The share of B replaced by Al that gives B2AsP (P-4m2) a chosen mean nearest-neighbour distance

The target is a mean nearest-neighbour distance of 1.995 Å for B2AsP (P-4m2), within 0.020 Å. The setting to vary is share of B replaced by Al. Each run uses r2SCAN in the unnamed code. The settings at which a calculation may be performed are restricted to 0, 25, 75 and 100 %.

The first result is 2.185 Å. It comes from the run at 75 %. This is too high. One run does not show which way to go. So the second run is at 100 %. It gives 2.402 Å.

The result got worse. The search turns around to 25 %. The value there is 2.067 Å. A linear estimate puts the target near 9 %. The nearest setting available is 0 %. There the result is 2.001 Å. The result 2.001 Å at 0 % is close enough to 1.995 Å. It took four runs to get there.